Calculations with MACE-MPA-0 in MACE 0.3.16 are used to find the strain along [110] under uniaxial stress for which TiNbO4 (I-4m2) attains a mean nearest-neighbour distance of 2.0119 Å, to within 0.0007 Å. The settings considered here are restricted to -1.6, -0.8, 0, +0.8 and +1.6 %.

Starting at -0.8 %, the calculation gives 2.0088 Å. It is known that stretching a crystal usually moves its atoms apart. With the current value too low, the calculation was therefore repeated at 0 %, which yielded 2.0120 Å. The target is thus reached within the tolerance, and the search was completed after two runs. Interpolated between the calculated points, exactly 2.0119 Å would be obtained at approximately -0.025 %.